## Co4NiSi10 (C2/m): setting the uniaxial stress by strain along [001] under uniaxial stress

For Co4NiSi10 (C2/m), runs with PET-OMat-S in UPET search for the strain along [001] under uniaxial stress that brings the uniaxial stress to −2.363 GPa, within 0.200 GPa. Sampling is restricted to -1.6, -0.8, +0.8 and +1.6 %, with nothing in between.

A first calculation at +0.8 % returns 1.182 GPa. Next is −0.8 %, chosen because more stretching needs more tensile stress and the value so far is too high. It gives −1.085 GPa.

By a linear estimate, the target lies at about −1.70 %. Running at the nearest setting, −1.6 %, yields −2.347 GPa. The target of −2.363 GPa is met within the tolerance, and the search is complete after three runs.